# A crystal with the wanted density of states near the Fermi level among films with (0001) faces

This entry follows a search through 12 films with (0001) faces for a density of states near the Fermi level of 0.80 states/eV per atom, within 0.04 states/eV per atom. Each candidate is calculated in turn with LDA, using SIESTA. The mean nearest-neighbour distance of every candidate is already known from earlier calculations:

\begin{tabular}{lrrr}
\hline
candidate & crystal structure & film & mean nearest-neighbour distance (Å) \\
\hline
CoNi2(0001) & CdI2 type & 6.0 Å & 2.3847 \\
Al2Tl3(0001) & – & 14 Å, Al at the surface & 3.0806 \\
In2Tl3(0001) & – & 14 Å, In at the surface & 3.2369 \\
Ni3S2(0001) & R32 & 7.0 Å & 2.1758 \\
Mg(0001) & R-3m & 13.1 Å & 3.1239 \\
Co(0001) & – & 10 Å, Co at the surface & 2.3679 \\
In3Ni2(0001) & P-3m1 & 15.8 Å & 2.5955 \\
Co3Pd2(0001) & – & 10 Å, Pd at the surface & 2.4205 \\
Rh(0001) & hcp & 4.3 Å & 2.5918 \\
ReTc(0001) & – & 9 Å, Re at the surface & 2.5875 \\
Co3Cu2(0001) & – & 10 Å, Cu at the surface & 2.4145 \\
Co2Cu5(0001) & – & 14 Å, Co at the surface & 2.4611 \\
\hline
\end{tabular}

The choice is guided by earlier results for films with (0001) faces, where the density of states near the Fermi level is mostly lower when the mean nearest-neighbour distance is larger.

1. Starting with In2Tl3(0001), we get 0.39 states/eV per atom.
2. The result is below the target, so the next candidate should have a smaller mean nearest-neighbour distance. Mg(0001), with 3.1239 Å, comes out at 0.42 states/eV per atom.
3. Too low. We move to a smaller mean nearest-neighbour distance and try In3Ni2(0001) (2.5955 Å), which gives 0.35 states/eV per atom.
4. The rule of thumb fails for In3Ni2(0001), whose result is further from the target. So the mean nearest-neighbour distance alone isn't enough, and the search continues. Since that is too low, we pick Ni3S2(0001), whose mean nearest-neighbour distance is smaller at 2.1758 Å. Its result is 1.05 states/eV per atom.
5. From the last two results, a straight line suggests a mean nearest-neighbour distance of roughly 2.3257 Å. We try Co(0001) (2.3679 Å), the nearest remaining, and get 0.99 states/eV per atom.
6. The result is above the target, so the next candidate should have a larger mean nearest-neighbour distance. Co2Cu5(0001), with 2.4611 Å, comes out at 0.78 states/eV per atom.

This crystal is the one we were after, and the search ends.